# Biaxial strain in the (100) plane needed to reach a target density in Si5SnC6 (C2)

Using r2SCAN in VASP, we determine at which biaxial strain in the (100) plane the density of Si5SnC6 (C2) comes to 4.059 g/cm³, within 0.008 g/cm³. The runs were limited to 0, +0.8, +1.6 and +2.4 %, and any answer has to be chosen from among these settings.

We begin at 0 %, where the calculation gives 4.115 g/cm³. Because stretching a crystal usually lowers its density, a result that is too high tells us which side to search on. The next run uses +0.8 % and gives 4.060 g/cm³. Since this lies within the tolerance, the search is finished.